# Searching among crystals that contain antimony for a given transverse speed of sound

Which of 11 crystals that contain antimony has a transverse speed of sound of 1.5 km/s, to within 0.1 km/s? To answer this, the transverse speed of sound is calculated for one candidate at a time, with SevenNet-0 in SevenNet 0.13.0. The table below lists the volume per atom of each candidate, taken from earlier calculations.

\begin{tabular}{lr}
\hline
candidate & volume per atom (Å³) \\
\hline
Na2NbSbO6 (R-3) & 12.186 \\
In7Sb2P5 (R3m) & 29.104 \\
In2SbP (R3m) & 31.383 \\
Pd3Sb4 (C2/m) & 22.036 \\
CsRbSb2O6 (Fm-3m) & 14.196 \\
Ga7Sb2P5 (R3m) & 22.917 \\
In2SbP (P4/mmm) & 24.961 \\
Si2Sb2O7 (Fd-3m) & 10.778 \\
Cd2SbBr (P3m1) & 36.190 \\
ScFeSb2O6 (R3m) & 14.530 \\
Al7Sb2P5 (R3m) & 22.890 \\
\hline
\end{tabular}

For crystals that contain antimony, previous results indicate that the transverse speed of sound is mostly lower where the volume per atom is larger. The search makes use of this when choosing the next crystal.

1. For the first candidate, Ga7Sb2P5, the transverse speed of sound comes out at 2.2 km/s.
2. The result is above the target. We therefore move to a larger volume per atom and take In7Sb2P5 (29.104 Å³), which gives 1.8 km/s.
3. Assuming a straight line through the last two results gives an estimated volume per atom of 33.744 Å³. Of the candidates still open, In2SbP (R3m), with 31.383 Å³, is closest. It gives 1.5 km/s.

This crystal meets the requirement, and the search is complete.